The target is a volume per atom of 32.724 Å³ for AlGaIn2Sb4 (Amm2), with a tolerance of 0.020 Å³. The biaxial strain in the (001) plane is varied, and each setting is calculated with MACE-MPA-0 in MACE. Only the values -0.5, 0, +0.5 and +1 % can be sampled in the calculations.

We start at 0 %. The result is 32.848 Å³. The value is too high at this point. We moved to -0.5 %, since stretching a crystal usually gives it more volume. The new value is 32.714 Å³.

At -0.5 %, the value is 32.714 Å³. This meets the target of 32.724 Å³. The search took two runs. Interpolation between the runs gives about -0.463 % for a value of exactly 32.724 Å³.